# Search over biaxial strain in the (001) plane for a target minimum direct gap of MgZnO2 (Cm)

The task is to find the biaxial strain in the (001) plane at which the minimum direct gap of MgZnO2 (Cm) reaches 1.80 eV, within 0.01 eV. This is determined by calculations with PBEsol in VASP 6.6.1. Permitted settings for the runs: -3, -1.5, 0, +1.5 and +3 %.

The search starts at 0 %, with a result of 1.87 eV. As the value is too high and one run gives no direction, a second calculation is performed at +1.5 %, with the result 1.80 eV. At +1.5 %, the value of 1.80 eV meets the target. No further runs are needed.